# Screening films with (110) faces for a target electron affinity

My aim is a crystal among 13 films with (110) faces with an electron affinity of 4.54 eV, give or take 0.10 eV. I run PBE0@PBE calculations in GPAW 26.7.0 for one candidate after another. The crystal structures used here had already been relaxed with PBE before I ran these calculations.

Before choosing, I collected the band gap of each candidate from earlier calculations, as shown in the following table.

| candidate | crystal structure | film | band gap (eV) |
|---|---|---|---|
| SiC(110) | zinc blende | 7.8 Å, H-capped | 3.690 |
| B7As2P5(110) | – | 11 Å, As at the surface | 1.789 |
| GaInN2(110) | I-42d | 3.4 Å | 3.059 |
| Pb2SeS(110) | P4/mmm | 9.2 Å | 1.935 |
| AlAs(110) | zinc blende | 6.1 Å | 1.581 |
| CdS(110) | zinc blende | 14.6 Å | 2.952 |
| HfSnS4(110) | I4_1/a | 6.6 Å | 1.483 |
| GaAs(110) | zinc blende | 16.3 Å | 1.932 |
| SnS2(110) | I-42d | 6.5 Å | 3.427 |
| MgO(110) | rock salt | 9.0 Å | 4.340 |
| CaO(110) | rock salt | 3.4 Å | 4.428 |
| Al2O3(110) | C2/m | 5.7 Å | 6.394 |
| Cd2As2O7(110) | C2/m | 16.7 Å | 4.175 |

Among films with (110) faces, earlier results show that a larger band gap mostly goes with a smaller electron affinity. I let this guide which candidate to try.

I started with Pb2SeS(110). Its electron affinity comes out as 3.20 eV.

The value is too low. So the next pick is HfSnS4(110), whose band gap is smaller, at 1.483 eV. It gives 4.95 eV.

A straight line through the last two results puts the target at a band gap of about 1.589 eV. Of the remaining candidates, AlAs(110) comes nearest (1.581 eV), and it gives 4.55 eV.

With this result, I have found the crystal I was looking for, after three runs.